Target: an electron affinity of 4.63 eV within 0.03 eV, among 12 films that contain phosphorus. Each candidate is calculated in turn with PBE+D3(BJ) in GPAW. Before these calculations, each structure was relaxed with PBE.

The table lists the band gap of each candidate, as obtained in earlier calculations.

\begin{tabular}{lrrr}
\hline
candidate & crystal structure & film & band gap (eV) \\
\hline
In2AsP(110) & I-42d & 8.6 Å & 0.993 \\
Ga3SbAsP(010) & Cm & 4.1 Å & 1.435 \\
AlB2AsP2(11-20) & P3m1 & 8.7 Å & 0.519 \\
Al2Ga2BiSb2P(11-20) & – & 9 Å, P at the surface & 0.615 \\
GaP(10-10) & wurtzite & 13.4 Å & 1.430 \\
Ga3In2P5(100) & Imm2 & 8.0 Å & 1.446 \\
Al3GaAs3P(010) & Cm & 10.0 Å & 0.864 \\
Mg2PBr(11-20) & R3m & 16.9 Å & 0.863 \\
LiZnP(110) & half-Heusler & 14.2 Å & 1.134 \\
GaAlP2(11-20) & R3m & 3.9 Å & 2.105 \\
Al4SbAsP2(010) & Cm & 10.1 Å & 0.704 \\
GaBP2(11-20) & P3m1 & 8.8 Å & 0.647 \\
\hline
\end{tabular}

For films that contain phosphorus, earlier results link a larger band gap mostly to a smaller electron affinity. The search uses this to choose candidates. The search starts with Al4SbAsP2(010), whose electron affinity comes out as 4.52 eV. Too low. Next is Al2Ga2BiSb2P(11-20), whose band gap is smaller at 0.615 eV, giving 4.16 eV. The result for Al2Ga2BiSb2P(11-20) moved away from the target, against the rule of thumb, so band gap is not all that counts. The search goes on. To bring the value up, AlB2AsP2(11-20) with a smaller band gap (0.519 eV) is calculated next: 4.61 eV. With the result inside the tolerance of the target, this crystal is the one sought. The search took three runs.